**Film height of BiSbTe2Se (single layer) and the strain along the line at right angles to a shortest lattice vector under uniaxial stress required for a given value**

The film height of BiSbTe2Se (single layer) is to be brought to 7.098 Å, within 0.005 Å, by adjusting the strain along the line at right angles to a shortest lattice vector under uniaxial stress. Each run is a PBE calculation in VASP 6.6.1. Only the settings 0, +0.8, +1.6 and +3.2 % may be used for the runs.

A first run at 0 % gives 7.194 Å. At the extreme setting used first, the value was too high. This leaves only the settings on one side to be tried. The run at +1.6 % gives 7.148 Å. From the last two runs, a linear estimate puts the target at about +3.34 %. At +3.2 %, the nearest setting to this, the result is 7.099 Å. The result meets the target within the tolerance, and the search stops here, after three runs.